Among 8 films that contain gold, a crystal is sought whose net spin moment per atom lies within 0.030 μB of 0.898 μB. The net spin moment per atom is obtained candidate by candidate from LDA calculations in SIESTA. Structural relaxation had been carried out in advance with PBEsol, and the resulting geometries were used as given.

Earlier calculations provide the density of states near the Fermi level for every candidate, as set out in the following table.

| candidate | crystal structure | film | DOS within 0.2 eV of the Fermi level (states/eV per atom) |
|---|---|---|---|
| MnZn2Au(110) | P4/mmm | 3.9 Å | 0.6 |
| TiAu(110) | – | 7 Å, Au at the surface | 1.3 |
| MnAu4(110) | I4/m | 4.5 Å | 0.3 |
| Ti3CuAu2(110) | – | 7 Å, Cu at the surface | 1.4 |
| Mn2Au5(100) | C2/m | 4.5 Å | 0.5 |
| NiAgAu(0001) | – | 14 Å, Ni at the surface | 1.3 |
| Ti3Au2Pt(110) | – | 7 Å, Pt at the surface | 1.3 |
| Ti3Au2Pd(110) | – | 7 Å, Pd at the surface | 1.4 |

Among films that contain gold, earlier results indicate that a higher density of states near the Fermi level mostly goes with a smaller net spin moment per atom. The selection of candidates is guided accordingly.

The search started from Ti3Au2Pt(110), for which the calculated net spin moment per atom is 0.114 μB.

Because the result is too low, a candidate with a lower density of states near the Fermi level followed, namely Mn2Au5(100) with 0.5 states/eV per atom. The calculated value is 1.256 μB.

The last result is too high, so a crystal with a higher density of states near the Fermi level was taken next: MnZn2Au(110), with a density of states near the Fermi level of 0.6 states/eV per atom. It gave 0.917 μB.

The result matches the target of 0.898 μB, so this is the crystal that was looked for.